### Which biaxial strain in the (001) plane gives MgZnTe2 (P-4m2) the wanted Poisson's ratio

We searched for the biaxial strain in the (001) plane that gave MgZnTe2 (P-4m2) a Poisson's ratio of 0.3765, within 0.0020. The calculations used PBEsol in Quantum ESPRESSO. The available settings were -4.5, -3, -1.5 and 0 %. No others could be used.

The first run was at 0 %. It gave 0.3350. The first run had used the setting at one end of the range. Its result was too low. Only settings on one side were left. The next was -3 %. It gave 0.3584.

A straight line through the last two runs reached the target at about -5.3 %. The nearest available setting was -4.5 %. It gave 0.3757. This was within the tolerance. The search stopped.